## Screening crystals of space group I-42d by minimum optical phonon frequency

Which of these 10 crystals of space group I-42d has a minimum optical phonon frequency of 26.8 cm⁻¹, within 5.0 cm⁻¹? I calculate the minimum optical phonon frequency one candidate at a time, with PBEsol in the unnamed plane-wave code. Known mean atomic mass for all candidates:

| candidate | mean atomic mass (u) |
|---|---|
| InCuTe2 | 108.4 |
| LiAlS2 | 24.5 |
| CuSnP2 | 61.1 |
| GePbAs2 | 107.4 |
| LiAlO2 | 16.5 |
| AlCuS2 | 38.7 |
| LiBS2 | 20.5 |
| CaSiAs2 | 54.5 |
| ZnBeS2 | 34.6 |
| TlCuTe2 | 130.8 |

My choice follows earlier results for crystals of space group I-42d, in which the minimum optical phonon frequency is mostly lower where the mean atomic mass is higher. The first calculation, for CuSnP2, gives 84.5 cm⁻¹. Too high. Moving to a higher mean atomic mass, the next choice is GePbAs2 (107.4 u), which yields 29.4 cm⁻¹. This crystal meets the target. Done after two runs.